### Screening of crystals that contain zinc by band gap

Among 13 crystals that contain zinc, a crystal with a band gap of 1.20 eV, within 0.10 eV, is sought. Calculations with PBEsol in GPAW are carried out for one candidate after another. The structures used here were obtained beforehand by relaxation with PBE.

The following table gives the known mean atomic mass of each candidate.

| candidate | structure | mean atomic mass (u) |
|---|---|---|
| ZrZnB2O6 | R-3 | 27 |
| ZnNi | P4/mmm | 62 |
| Zn3HgO4 | P3m1 | 58 |
| Zn4S3O | P-43m | 47 |
| Zn2HgSbP | P4mm | 97 |
| Zn5CuTe6 | P3m1 | 96 |
| Zn3TlPt3Sn | Amm2 | 138 |
| Zn4GaCdOs2 | R-3m | 103 |
| Mg2ZnCdSe4 | Pm | 68 |
| Zn2Hg2SeS3 | Pmm2 | 88 |
| Mg3ZnO4 | Cmmm | 25 |
| MgZn3O4 | Pm | 36 |
| Zn3Al2GaIn3O12 | Cm | 41 |

A trend known from earlier results for crystals that contain zinc was used: a higher mean atomic mass mostly goes with a smaller band gap.

The calculation for the first candidate, Zn4S3O, yields 0.93 eV.

With the result too low, MgZn3O4 is taken next, as its mean atomic mass of 36 u is lower. It gives 1.16 eV.

The target of 1.20 eV is matched within the tolerance by this crystal, and the search was closed after two runs.